**Which of the crystals that contain gallium has the band gap I want?**

Which of 11 crystals that contain gallium has a band gap of 1.53 eV, within 0.10 eV? I calculated the band gap with PBE+rVV10L in VASP, one candidate at a time. I used crystal structures that had already been relaxed with PBE. For every candidate, the mean atomic mass is already known:

```
candidate          structure  mean atomic mass (u)
AlGaIn4As6              C222                    84
AlGaO3                   R32                    29
GaInN2                Pna2_1                    53
Ga3Sb2As                Imm2                    88
GaCoAgO3              Pmn2_1                    47
TiGa3                 I4/mmm                    64
AlGaO3      cubic perovskite                    29
GaInO3                    Cm                    47
Sr2NbGaO6              Fm-3m                    43
Al3GaAsP3                 Cm                    40
GaAgSbCl                 R3m                    84
```

Earlier results offer a useful hint for crystals that contain gallium. Those with a higher mean atomic mass mostly have a smaller band gap, so I chose with that in mind. The search opens with TiGa3, whose band gap turns out to be 0.00 eV. The value is too low, so the next candidate has a lower mean atomic mass: Al3GaAsP3, at 40 u, giving 1.48 eV. This crystal fits the target of 1.53 eV, and I stopped there after two runs.